This search finds the biaxial strain in the (0001) plane for which the maximum zone-centre phonon frequency without LO shift of B2SbAs (P3m1) equals 659.2 cm⁻¹ within 1.0 cm⁻¹. Calculations: PBE, VASP. Calculations exist for -2.4, -1.6, -0.8 and 0 % and for no other settings.

First run: 0 %, giving 651.5 cm⁻¹.

After a first run at the end of the range that came out too low, only one direction is left. -0.8 % gives 658.8 cm⁻¹. This is within the tolerance, so the search ends.